**Searching crystals of two elements for a specified density**

Which of 9 crystals of two elements has a density of 3.282 g/cm³, within 0.300 g/cm³, is determined by calculating the density of one candidate at a time with PBE in VASP 6.6.1.

The candidates and their known mean atomic mass are listed below.

```json
[
  {"candidate": "AlRu7", "structure": "P-6m2", "mean atomic mass (u)": 92},
  {"candidate": "PtSn3", "structure": "Cu3Au type", "mean atomic mass (u)": 138},
  {"candidate": "Be2N", "structure": "antifluorite", "mean atomic mass (u)": 11},
  {"candidate": "Al3Pd", "structure": "Cm", "mean atomic mass (u)": 47},
  {"candidate": "CdCl3", "structure": "R-3m", "mean atomic mass (u)": 55},
  {"candidate": "Bi3H2", "structure": "P4/mmm", "mean atomic mass (u)": 126},
  {"candidate": "Sn2Te", "structure": "CdI2 type", "mean atomic mass (u)": 122},
  {"candidate": "Ta2Ag", "structure": "R-3m", "mean atomic mass (u)": 157},
  {"candidate": "CuH3", "structure": "Fm-3m", "mean atomic mass (u)": 17}
]
```

Earlier results for crystals of two elements show that those with a higher mean atomic mass mostly have a higher density. This guides the choice of candidates. The first candidate is Sn2Te, with a calculated density of 6.537 g/cm³. This is above the target, so a crystal with a lower mean atomic mass is taken next: CdCl3, with a mean atomic mass of 55 u. It gives 3.294 g/cm³. The result agrees with the target of 3.282 g/cm³ within the tolerance, and this crystal is therefore the one that was sought.